We searched for the strain along [110] under uniaxial stress at which ScInN2 (P4/mmm) had a mean nearest-neighbour distance of 2.2852 Å, allowing a deviation of 0.0010 Å. All runs used r2SCAN in the unnamed plane-wave code. We restricted ourselves to 0, +1.2, +2.4 and +3.6 %, because no calculations could be carried out at any other setting.

As a starting point we chose +3.6 %. The result was 2.2656 Å. We had started at one end of the range, and the result there was already too low. Because no setting lay further out on that side, the search could only continue in the other direction. The next run used +1.2 % and returned 2.2779 Å.

Using a linear estimate from the last two runs, we expected the target at about -0.2 %. The run at 0 %, the nearest available setting, gave 2.2848 Å. The run at 0 % gave 2.2848 Å, which met the target. In total we made three runs.